Finding the right share of Ge replaced by Si for the volume per atom of Ge3N4 (I-43d)

For Ge3N4 (I-43d), we want a volume per atom of 11.4 Å³ (within 0.1 Å³) and ask which share of Ge replaced by Si gives it. Calculations with PBEsol in GPAW were used to find out. The runs were limited to 0, 16.7, 50, 83.3 and 100 %, so no other settings were available to us.

The run at 50 % comes out at 10.5 Å³. Since this is too low and we do not yet know which way the value changes, we also ran 0 %, which gives 11.4 Å³. That lies within the tolerance of the target, so no more runs are needed.